### Pressure and the mean nearest-neighbour distance of Ga4AsP3 (Amm2)

Target: a mean nearest-neighbour distance of 2.390 Å (within 0.003 Å) for Ga4AsP3 (Amm2). The pressure is varied and each setting is calculated with PBE in the unnamed plane-wave code. Calculations are available only at 0, 1.5, 3 and 6 GPa.

First run: 0 GPa, giving 2.395 Å.

The last result is too high. As pressure usually brings the atoms closer together, the next candidate is 1.5 GPa, whose run gives 2.380 Å. Settings 0 GPa and 1.5 GPa are adjacent and their results enclose the target of 2.390 Å. Neither lies within the tolerance, so the search ends without a match. The nearest result is 2.395 Å, from 0 GPa. Interpolating linearly gives about 0.5 GPa.